At which strain along [010] under uniaxial stress does Fe2CoNi4Pd (C2/m) have a transverse strain of -0.28 %, within 0.05 %? This is determined with MACE-MPA-0 calculations in MACE. Permitted settings for the runs are -1.5, -0.75, +0.75 and +1.5 %. Intermediate values are not available.

Run 1 is at -0.75 %: 0.28 %. The current value is too high, and a crystal that is stretched in one direction usually shrinks across it. The search therefore moves to +1.5 %. The result there is -0.52 %. A straight line through the last two runs reaches the target near +0.82 %. The nearest available setting, +0.75 %, gives -0.27 %. The search ends at +0.75 %: -0.27 % meets -0.28 %, after three runs.